At which biaxial strain in the (010) plane does the density of ZrHfO4 (Pc) come to 8.03 g/cm³, within 0.02 g/cm³? This is found out here by a series of calculations with PET-OMat-S, carried out in UPET. The choice of settings is limited, since a run can be set up only at -1, 0, +1 and +2 %.

To begin with, a calculation is made at 0 %. It gives 8.09 g/cm³. So far the result is too high. It is known that stretching a crystal usually lowers its density. Accordingly, +2 % is tried next, and 7.87 g/cm³ is obtained. The next setting is found with a straight line through the last two runs, which meets the target at about +0.5 %. At +1 %, the nearest setting available, a value of 7.98 g/cm³ is obtained. No available setting gives a result within the tolerance. The target, 8.03 g/cm³, falls between the results of 0 % and +1 %, which are adjacent settings. Of these, +1 % comes closest, with 7.98 g/cm³. If a straight line is drawn between the two results, it meets the target at roughly +0.5 %.